## The ionisation energy of BaS (rock salt) as a function of thickness of a film with (110) faces

At what thickness of a film with (110) faces does BaS (rock salt) attain an ionisation energy of 3.489 eV, to within 0.020 eV? Calculations with PBEsol in VASP 6.6.1 are used to answer this. Within this study, a crystal can be evaluated at 6.7, 11.2, 15.7 and 20.2 Å only.

A first calculation is made at 15.7 Å and returns 3.818 eV.

The value is too high. Since one run alone does not indicate the direction, a further calculation is performed at 6.7 Å. It yields 3.484 eV.

This value satisfies the tolerance, and the search therefore ends.